Matching a required density within crystals that contain magnesium

We search 12 crystals that contain magnesium for a density of 7.56 g/cm³ within 0.10 g/cm³, running PBE in VASP on one candidate after another.

Each candidate's mean atomic mass is already known and appears below.

```
candidate,structure,mean atomic mass (u)
Mg2BeS3,P6mm,26
Mg3ZnS4,P4/mmm,33
MgZnTe2,P-4m2,86
Mg4Au,Cmmm,59
MgCd2O3,P6/mmm,50
Mg2O3,Cmcm,19
Mg2O,P-4m2,22
Mg3Te,Im-3m,50
MgCd3Se3,P3m1,85
MgNi5Te6,P-3m1,90
Mg2C,Fmmm,20
MgZn2O3,R-3m,34
```

For crystals that contain magnesium, earlier results link a higher mean atomic mass to a higher density in most cases, and the search follows this trend.

The search begins with Mg2BeS3. Its density comes out at 1.42 g/cm³. That is too low, so the next candidate has a higher mean atomic mass: MgNi5Te6, at 90 u. It gives 7.56 g/cm³. That result matches the target within the tolerance, and this crystal is the one the search looks for.